## Mean nearest-neighbour distance as a selection criterion for crystals that contain oxygen

Which of 11 crystals that contain oxygen has a mean nearest-neighbour distance of 1.7108 Å, within 0.0200 Å? The mean nearest-neighbour distance is calculated for one candidate at a time with PET-OMat-S in UPET.

The known mean atomic masses of the candidates are as follows.

```
candidate	structure	mean atomic mass (u)
La3Al2BiO9	P4/mmm	54.91
Y2VPO8	I-4m2	32.31
Li2HfMoO6	R3	38.43
ZrHfTi2O8	I-4m2	41.12
ScInCu2O4	P-3m1	43.86
SiO2	P6_3/mmc	20.03
ZrSiO4	Imm2	30.55
Zr2HfTiO8	I-4	44.73
TiV3O8	Pmmm	27.39
MgCd3O4	P3m1	53.19
MgVO3	Cmcm	24.65
```

Earlier results for crystals that contain oxygen show that those with a higher mean atomic mass mostly have a larger mean nearest-neighbour distance. This guides the choice of candidate. Starting with ZrHfTi2O8, one obtains 1.8640 Å. With the result above the target, ZrSiO4 follows, having a mean atomic mass of 30.55 u, which is lower. Its result is 1.7137 Å. That result is within the tolerance, and this crystal is therefore the one sought.